## Choosing the pressure that gives Ga3InO6 (Cm) its target volume per atom

Which pressure gives Ga3InO6 (Cm) a volume per atom of 11.30 Å³, within 0.03 Å³? Runs with PBE in Quantum ESPRESSO 7.5 settle this. Only 0, 2.5, 5 and 7.5 GPa may be used as settings for the runs.

Starting at 2.5 GPa, the calculation gives 11.66 Å³. The current result is too high. Given that pressure lowers the volume per atom, 5 GPa is the sensible next choice, and it yields 11.47 Å³. Linearly, the target would lie at about 7.2 GPa. The closest setting available is 7.5 GPa. It gives 11.30 Å³. That is close enough to the target, so we stop here.